This part searches for a value of the biaxial strain in the (010) plane that brings the density of PbCl2 (Pnma) to 5.689 g/cm³. Results within 0.007 g/cm³ count as a match. The method is r2SCAN, and the program is VASP. The calculations can only be done at 0, +0.75, +1.5 and +2.25 %.

At 0 %, the first run gives 5.788 g/cm³. So far the result is too high. Since stretching a crystal usually lowers its density, the next setting should be +1.5 %. The run with +1.5 % gives 5.693 g/cm³. The result matches 5.689 g/cm³ within the tolerance. So the search stops after two runs.